# A crystal with a chosen net spin moment per atom among crystals of space group P2/m

I looked for a crystal with a net spin moment per atom of 0.60 μB, within 0.06 μB, among 10 crystals of space group P2/m, working through them one at a time with SCAN in VASP. The geometries come from an earlier relaxation with PBEsol, not from these calculations.

For each candidate, the density of states near the Fermi level is known from earlier calculations. Here they are:

```
candidate	DOS within 0.2 eV of the Fermi level (states/eV per atom)
Fe2NiIr	0.87
Cd2FeAgO4	0.14
Fe2NiRu	0.92
Fe5Co2Ni3	0.72
Fe3WSb4	0.55
FeNiPt2	0.63
Cr2CuS4	0.44
MnFe2Ni	0.96
Cr3WSb4	0.54
ZrTi2CrN4	0.45
```

Among crystals of space group P2/m, a higher density of states near the Fermi level has mostly gone with a larger net spin moment per atom in earlier results, which helped decide which candidate to try.

The first candidate was Cr3WSb4, with a net spin moment per atom of 1.08 μB.

That is too high, so next I took a crystal with a lower density of states near the Fermi level: Cr2CuS4, whose density of states near the Fermi level is 0.44 states/eV per atom. It gave 0.73 μB.

To bring the value down, the next candidate needed a lower density of states near the Fermi level, so I took Cd2FeAgO4 (0.14 states/eV per atom), which gave 0.61 μB.

That makes this crystal the one being looked for, and the search stops here.